# Determination of the biaxial strain in the (100) plane that gives BeO (P4_2/mnm) a prescribed median optical transition energy

This entry determines the biaxial strain in the (100) plane at which BeO (P4_2/mnm) attains a median optical transition energy of 16.358 eV, within a tolerance of 0.020 eV. The calculations use HSE06 and were run in VASP 6.6.1. It should be understood that results can be obtained solely at 0, +1, +2 and +3 %.

At 0 %, the starting point, the result is 16.478 eV. The search began at a setting at the edge of the range, where the value proved too high. This leaves settings on a single side, of which +1 % comes next. Its result is 16.348 eV. The target is reached at +1 %, with 16.348 eV. A total of two runs was needed. If one interpolates between the runs, the setting for exactly 16.358 eV is about +0.92 %.